At which strain along [1-100] under uniaxial stress does the volume per atom of ZnS (P6_3mc) come to 19.42 Å³, within 0.02 Å³? We answer this with calculations using r2SCAN in VASP 6.6.1. Calculations were possible only at -3, -2, -1 and 0 %.

We start at 0 %, which gives 19.56 Å³. The value so far is too high. Since stretching a crystal usually gives it more volume, the next setting should lie on the side that corrects this, so we try -1 %, which gives 19.47 Å³. The straight line through the last two points meets the target at roughly -1.6 %. At -2 %, the closest available setting, the result is 19.39 Å³. Neither -2 % nor -1 % brings the result within the tolerance, although the target of 19.42 Å³ lies between the two, and no setting sits between them. The best we can do is -2 %, which gives 19.39 Å³. Drawing a straight line between the two results, the target would be reached at about -1.6 %.